At which strain along [1-100] under uniaxial stress does the volume per atom of Al2GaIn2P5 (R3m) reach 23.72 Å³, within 0.02 Å³? We answer this with GFN1-xTB calculations in tblite 0.8.0. The available runs cover 0, +1.2, +2.4 and +3.6 % and no other settings.

Starting at 0 %, the calculation gives 23.34 Å³. The value so far is too low. Since stretching a crystal usually gives it more volume, the search moves to +1.2 %, which gives 23.46 Å³. The last two runs, joined by a straight line, point to roughly +3.8 %. At +3.6 %, the nearest available setting, the result is 23.71 Å³. With the result inside the tolerance around the target of 23.72 Å³, the search finishes after three runs.